The aim is to find the pressure at which Ba2ZrTiO6 (P4/mmm) has a mean nearest-neighbour distance of 2.1389 Å, to within 0.0030 Å. Calculations were carried out with PBE in Quantum ESPRESSO 7.5. Runs can be carried out at 0, 4, 8 and 16 GPa and at no other settings.

The value obtained at 4 GPa, the starting point, is 2.1848 Å.
So far the value is too high. It is known that pressure usually brings the atoms closer together. The search therefore continues with 16 GPa, and the result is 2.1405 Å.
The result is within the tolerance, so no further runs are needed. The search required two runs in total.